In this example we had 14 crystals that contain cobalt and wanted to find one with a longitudinal speed of sound of 6.47 km/s, within 0.07 km/s. We calculated the longitudinal speed of sound with PET-OMat-S in UPET, one candidate at a time.

For each candidate, the mean nearest-neighbour distance was available from earlier calculations, and we gathered these values into the table below.

| candidate | structure | mean nearest-neighbour distance (Å) |
|---|---|---|
| Co2NiPd | Pmmm | 2.449 |
| CoNi4Pd2Pt | P4mm | 2.523 |
| CoNi3Pt2 | C2/m | 2.550 |
| Fe2Co3Ni3 | P-4m2 | 2.480 |
| HfCoSi | half-Heusler | 2.504 |
| Nb3Co3Si2Ge | P-6 | 2.460 |
| Co3PtSi3Ge | R3 | 2.367 |
| CoNiPdPt | Pm | 2.615 |
| AlCoAg | P3m1 | 2.540 |
| Co3PtSi4 | Pm | 2.301 |
| Co2PbAs2H2O10 | C2/m | 1.623 |
| Co2Ni2RuSi10 | R3m | 2.327 |
| Li2MnCo3O8 | R3m | 1.896 |
| TaNb2Co3 | Cm | 2.534 |

Among crystals that contain cobalt, a larger mean nearest-neighbour distance had mostly gone together with a lower longitudinal speed of sound in earlier results. This pattern helped us decide which candidate to try.

We started with AlCoAg. Its longitudinal speed of sound was 4.71 km/s. Too low. We moved to a crystal with a smaller mean nearest-neighbour distance and chose Li2MnCo3O8, at 1.896 Å. Its result was 6.48 km/s. Its result fell within the tolerance of the target, and we ended the search after two runs.